**A target formation energy among crystals of space group P2/m**

Among 15 crystals of space group P2/m, one with a formation energy within 0.050 eV/atom of −0.211 eV/atom is sought. Calculations with PBEsol in GPAW are run for one candidate at a time. From earlier calculations, the candidates have the following values of the mean nearest-neighbour distance.

```
candidate,mean nearest-neighbour distance (Å)
PdPtTe2Se2,2.585
HfTiTa4Nb4C10,2.210
CoNi2AuSn4,2.543
VCuCl2F,2.224
ZrNb7,2.796
NaMgHBr2,2.468
Al7Co5Pt2,2.475
Ge6SeS5,2.671
TiNb2MoN4,2.168
Ge5Sn,2.495
BaCaMg4Sb4,2.944
FeNiPt2,2.624
Ge2Sn4Se3S3,2.832
Al2Cu,2.604
FeNiPtIr,2.606
```

Earlier results for crystals of space group P2/m show that those with a larger mean nearest-neighbour distance mostly have a higher formation energy. This guides the choice of candidates.

For FeNiPtIr, the first candidate, the result is −0.028 eV/atom.

With the result too high, CoNi2AuSn4 follows, having a smaller mean nearest-neighbour distance of 2.543 Å. It gives −0.243 eV/atom.

Here the search is complete. This is the crystal that matches −0.211 eV/atom.